# Al2O3 (R-3c): solving for the biaxial strain in the (0001) plane at a given in-plane stress

Question: at which biaxial strain in the (0001) plane does the in-plane stress of Al2O3 (R-3c) reach -3.21 GPa, within 0.60 GPa? We answer it with calculations using rigid-ion Morse in LAMMPS. The available settings are -1, -0.5, +0.5 and +1 %. There are no runs at any other setting.

At +0.5 %, the result is 2.92 GPa. Current value: too high. The physics says that more stretching needs more tensile stress, so the next setting is -0.5 %, and it yields -3.04 GPa. This lies within the tolerance of the target, and the search is done.